We sought, among 10 crystals of space group P2/m, a crystal with a band gap of 6.1 eV, within 0.2 eV. The band gap was calculated for one candidate at a time with G0W0@PBE in ABINIT. The crystal structures had previously been relaxed with PBE+D3(BJ).

The candidates and their known mean atomic mass are as follows.

| candidate | mean atomic mass (u) |
|---|---|
| MgCdCl4 | 46.4 |
| LiInI2Br2 | 89.2 |
| HfSeS | 96.5 |
| ZrHfS4 | 66.3 |
| ZrPtS4 | 69.1 |
| HfPtSe2S2 | 99.3 |
| GeSnS4 | 53.3 |
| InCuCl4 | 53.4 |
| PtSnS4 | 73.7 |
| MgZnCl4 | 38.6 |

Earlier results for crystals of space group P2/m show that those with a higher mean atomic mass mostly have a smaller band gap, and this trend was used to guide the choice of candidates.

Starting with GeSnS4, the calculated band gap is 1.5 eV.

The result is under the target, so we moved to MgZnCl4, a crystal with a lower mean atomic mass (38.6 u). Its value is 6.5 eV.

Joining the last two points by a straight line suggests a mean atomic mass of roughly 39.8 u. We therefore calculated MgCdCl4 (46.4 u), the closest of those left, obtaining 6.1 eV.

The calculation for MgCdCl4 yields 6.1 eV, satisfying the target. This concluded the search after three runs.